Among 11 crystals that contain nitrogen, one is to be found whose minimum direct gap equals 0.747 eV within a tolerance of 0.080 eV. The candidates are calculated one after another, with LDA in SIESTA. All structures used here had been relaxed beforehand, with PBE+D3(BJ). The mean atomic mass of each candidate is already known and is listed below.

```
candidate	mean atomic mass (u)
B4AsN3 (Pmm2)	20
Zr2TiSnN4Cl4 (Fmm2)	46
ScB5N6 (R32)	15
InAlN2 (P-6m2)	42
Al2GaBN4 (Amm2)	24
HfTi3N4Cl4 (Cmm2)	43
InB7N8 (Imm2)	19
AlB7N8 (Cm)	13
AlIn3N4 (Imm2)	53
ScB5N6 (P-62m)	15
ScAl2BN4 (Amm2)	21
```

Earlier results for crystals that contain nitrogen show that those with a higher mean atomic mass mostly have a smaller minimum direct gap. This is used to guide the choice of the next candidate. ScB5N6 (R32) is calculated first. The result is 2.275 eV. A value above the target calls for a crystal with a higher mean atomic mass. The choice falls on InAlN2 (42 u), which yields 0.334 eV. The value lies below the target. A candidate with a lower mean atomic mass is therefore needed, and ScAl2BN4, with 21 u, is calculated, giving 0.777 eV. The value of 0.777 eV for ScAl2BN4 is close enough to the target, so no further candidates are calculated.